Task: find the pressure that gives ZnS (wurtzite) a volume per atom of 17.9 Å³, within 0.1 Å³. The answer comes from PET-OMAD-S calculations done in UPET 0.3.1. The search is limited to the settings 0, 2.5, 5 and 7.5 GPa, since runs are possible there and nowhere else.

The first setting is 0 GPa, and it gives 19.2 Å³. The current result is too high, and pressure lowers the volume per atom. The search therefore continues with 2.5 GPa, which gives 18.6 Å³. By a linear estimate from the last two runs, the target lies at about 5.4 GPa. The next run uses the nearest setting, 5 GPa, and gives 18.2 Å³. A linear estimate from the last two runs points to about 6.9 GPa. The closest setting on offer is 7.5 GPa. It gives 17.7 Å³. Both 5 GPa and 7.5 GPa fall outside the tolerance, although the target of 17.9 Å³ lies between their results. They are neighbours, so no setting remains between them. The nearest result is that of 7.5 GPa, 17.7 Å³. A straight line through the two results meets the target near 6.5 GPa.

All runs are collected here in the order they were carried out.

| pressure (GPa) | volume per atom (Å³) |
|---|---|
| 0 | 19.2 |
| 2.5 | 18.6 |
| 5 | 18.2 |
| 7.5 | 17.7 |